Searching among crystals that contain fluorine for a target band gap

We search among 8 crystals that contain fluorine for a crystal with a band gap of 2.807 eV, within 0.200 eV. We calculate the band gap for one candidate at a time with LAK in VASP. We relax all crystal structures with rev-vdW-DF2 before these calculations. We list the known mean atomic mass of the candidates below.

| candidate | structure | mean atomic mass (u) |
|---|---|---|
| Sn2OF2 | C2/m | 58.3 |
| WSbF | P-6m2 | 108.2 |
| WAsF | P-6m2 | 92.6 |
| BeGeF4 | Pnma | 26.3 |
| BePbF4 | Pnma | 48.7 |
| WPF | P-6m2 | 77.9 |
| SrBeF4 | Pmmn | 28.8 |
| CuBiNF | R3m | 76.4 |

The choice of candidates follows a trend seen in earlier results for crystals that contain fluorine. In these, a higher mean atomic mass usually comes with a smaller band gap.

Our first calculation, for WPF, gives 0.000 eV.

A lower mean atomic mass should raise the result, so we calculate BePbF4, with 48.7 u, and find 5.795 eV.

A linear estimate from the last two results places the target near a mean atomic mass of 63.8 u. The nearest remaining candidate, Sn2OF2 with 58.3 u, yields 2.749 eV.

With this result inside the tolerance, the search identifies this crystal and concludes after three runs.